# Tuning the mean nearest-neighbour distance of Si3GeO8 (Immm) by biaxial strain in the (001) plane

The mean nearest-neighbour distance of Si3GeO8 (Immm) is to reach 1.815 Å, within 0.001 Å, by a suitable choice of biaxial strain in the (001) plane. Calculations with RPBE+D3 in VASP find it. The available settings are limited to 0, +0.75, +1.5 and +2.25 %.

At 0 %, the first run gives 1.790 Å. The value is too low. We know that stretching a crystal usually moves its atoms apart, so +1.5 % is the setting to try, and it yields 1.808 Å. Drawing a straight line through the last two points puts the target near +2.08 %. We run the nearest setting, +2.25 %, and get 1.815 Å. This meets the target: at +2.25 % the value is 1.815 Å, after three runs.